## Which biaxial strain in the (0001) plane gives KCrSe2 (R-3m) the desired volume per atom

The goal is a volume per atom of 24.24 Å³ for KCrSe2 (R-3m), within 0.02 Å³. We vary the biaxial strain in the (0001) plane and calculate with PBE in VASP. Calculations are available only at 0, +0.5, +1 and +1.5 %.

The first run, at +1.5 %, gives 24.39 Å³. The value so far is too high. Since stretching a crystal usually gives it more volume, the next run uses +1 %. It gives 24.23 Å³. This value is close enough to 24.24 Å³. The search is complete after two runs.